**Selecting a candidate by Young's modulus from crystals of three elements**

Question: which of 11 crystals of three elements has a Young's modulus of 228.6 GPa, within 10.0 GPa? The Young's modulus is calculated for one candidate at a time with GFN1-xTB in tblite. From earlier calculations, the volume per atom of each candidate is:

```
candidate,structure,volume per atom (Å³)
Si6SnC,R3m,19.766
HfSi4C5,Cm,12.172
Cu4Br3Cl,Pm-3m,19.091
Si4SnC5,R3m,11.661
SiGe2Sn3,Imm2,28.137
Si5GeN8,R-3m,9.202
Al4As3P,Pc,21.539
AlGa5As6,C222,23.648
B3AsN2,Cm,10.277
Ti4CN3,C2/m,9.359
WMoSe4,P-6m2,19.350
```

Guided by earlier results for crystals of three elements, where a larger volume per atom mostly came with a lower Young's modulus, the search picks candidates accordingly.

The first candidate is Si6SnC, and its Young's modulus comes out as 84.9 GPa.

Since the result falls short, HfSi4C5 is chosen for its smaller volume per atom of 12.172 Å³. Result: 223.5 GPa.

Target of 228.6 GPa met. This crystal is the one the search was after.